### Finding the biaxial strain in the (001) plane at which CoNi7 (Fm-3m) reaches the wanted mean nearest-neighbour distance

The question was what biaxial strain in the (001) plane brings the mean nearest-neighbour distance of CoNi7 (Fm-3m) to 2.4352 Å, give or take 0.0020 Å. I searched for the answer with PBEsol in VASP. Runs are possible only at -1.5, -1, -0.5 and 0 %.

I began with 0 %, which gave 2.4477 Å. The value so far was too high. Since stretching a crystal usually moves its atoms apart, I knew which side to go to, and the next run at -1 % gave 2.4232 Å. A straight line through the last two runs reaches the target at about -0.51 %. The nearest setting I could use was -0.5 %, and it gave 2.4355 Å. Close enough to the target, so I stopped here.